Task: among 11 films that contain nitrogen, identify one whose electron affinity is 3.406 eV to within 0.100 eV. The electron affinity is obtained with PBE+D3(BJ) calculations in SIESTA 5.4.2, one crystal at a time. Structural relaxation had been carried out beforehand with PBE.

Earlier calculations give the band gap of each candidate, listed below.

| candidate | crystal structure | film | band gap (eV) |
|---|---|---|---|
| Sn3N4(0001) | P6_3/m | 6.9 Å | 0.23 |
| AlN(10-10) | wurtzite | 13.5 Å | 2.75 |
| AlGaPN(11-20) | R3m | 5.3 Å | 0.65 |
| SrMg2N2(11-20) | P-3m1 | 3.6 Å | 0.68 |
| GaIn2As2N(100) | I-4m2 | 4.0 Å | 0.29 |
| SiGeN2O(010) | Cm | 4.5 Å | 0.55 |
| LiPN2(110) | I-42d | 9.7 Å | 2.88 |
| ZnSiN2(010) | Pna2_1 | 15.8 Å | 2.67 |
| Ga2InN3(010) | Cm | 10.0 Å | 0.88 |
| Si3N4(0001) | P6_3/m | 4.4 Å | 1.17 |
| InAlN2(100) | Pna2_1 | 5.8 Å | 1.31 |

For films that contain nitrogen, earlier results show the electron affinity is mostly smaller where the band gap is larger. That points the way. Starting with Sn3N4(0001), the calculated electron affinity is 5.400 eV. Too high, so ZnSiN2(010) is tried next, with its larger band gap of 2.67 eV. Result: 3.357 eV. This is the crystal we were looking for, so the search ends here.